# Which of the single layers has the electron affinity I need

I looked for a crystal among 11 single layers with an electron affinity of 4.94 eV, give or take 0.06 eV. Each candidate was calculated in turn with PBEsol in GPAW 26.7.0. I used structures that had already been relaxed with rev-vdW-DF2. For each candidate, the band gap from earlier calculations is as follows.

\begin{tabular}{lr}
\hline
candidate & band gap (eV) \\
\hline
BP & 0.86 \\
TiGeO3 & 1.83 \\
WTe2 & 1.11 \\
MoCl3 & 0.37 \\
CrBr3 & 1.50 \\
NiI2 & 0.21 \\
SnBiSbTe4 & 0.65 \\
InI & 2.18 \\
PbSe & 1.17 \\
WS2 & 1.88 \\
PbBr2 & 2.76 \\
\hline
\end{tabular}

Earlier results for single layers show that those with a larger band gap mostly have a smaller electron affinity. I used this to guide the choice. The first candidate is WS2, and its electron affinity comes out as 3.86 eV. That is too low, so next is a crystal with a smaller band gap: BP, with 0.86 eV. It gives 4.31 eV. To bring the value up I chose NiI2, with a smaller band gap (0.21 eV). It gives 4.93 eV. This crystal is the match, and the search is finished after three runs.